**Selecting from crystals that contain arsenic by effective electron mass**

Given 9 crystals that contain arsenic, we look for one whose effective electron mass equals 0.327 mₑ within 0.020 mₑ, calculating candidates one by one with PBEsol in GPAW with local orbitals. All structures had been relaxed with r2SCAN before these calculations were made. Values of band gap for the candidates, known from earlier calculations, are given in the table.

```
candidate	band gap (eV)
BAs (zinc blende)	1.169
Be2SiGeAs4 (I-4)	0.600
Be2SiSnSbAs3 (P1)	0.312
InAsS4 (I-4)	1.844
Be2SiGeAsP3 (P1)	0.733
Be2SiGeAs2P2 (P1)	0.674
Be2SiGeAs3P (P1)	0.632
GaAsS4 (I-4)	1.704
Be2SiSnAs4 (I-4)	0.655
```

In earlier results for crystals that contain arsenic, crystals with a larger band gap mostly have a larger effective electron mass. This rule, which applies to crystals that contain arsenic, directs the search.

1. The first candidate is Be2SiSnAs4. Its effective electron mass comes out as 0.289 mₑ.
2. This is too low, so a crystal with a larger band gap is tried next: Be2SiGeAsP3, whose band gap is 0.733 eV. It gives 0.315 mₑ.

This is the required crystal. The search took two runs.